A target minimum direct gap among crystals of four elements

Which of 10 crystals of four elements has a minimum direct gap of 2.425 eV, within 0.100 eV? We calculate the minimum direct gap for one candidate at a time with r2SCAN+D3(BJ)-ATM in the unnamed plane-wave code. Each candidate's mean nearest-neighbour distance has been calculated before, and the values are gathered here.

```
candidate   structure  mean nearest-neighbour distance (Å)
SrCdSn2P4         I-4                                2.568
H4C9N2O          C2/m                                1.201
KLaHf2O6       P4/mmm                                2.206
LiTaTeO6         Imma                                1.987
Ti4BrN4Cl3       Fmm2                                2.156
SnH9C3Cl       P2_1/m                                1.259
Ba2TaAlO6      P4/mmm                                2.129
MgIn2SnO6       P-6m2                                2.022
CaAlAsO        P6_3mc                                2.071
ZnAg2SnS4       I-42m                                2.401
```

Among crystals of four elements, earlier results indicate that the mean nearest-neighbour distance and the minimum direct gap tend to move in opposite directions. This is used to guide the choice.

Our first calculation, for KLaHf2O6, yields 4.197 eV. Too high, so a larger mean nearest-neighbour distance is called for. The next choice is SrCdSn2P4, at 2.568 Å, and it yields 0.528 eV. A straight line through the last two results puts the target at a mean nearest-neighbour distance of about 2.381 Å. Of the remaining candidates, ZnAg2SnS4 (2.401 Å) comes closest, and it gives 0.690 eV. Taken together, the results and the rule behind the search suggest that the wanted crystal has a mean nearest-neighbour distance somewhere between 2.206 Å and 2.401 Å. Among the candidates not yet tried, there is none in that range, and so the search closes without a match. Of everything computed, ZnAg2SnS4's 0.690 eV came nearest.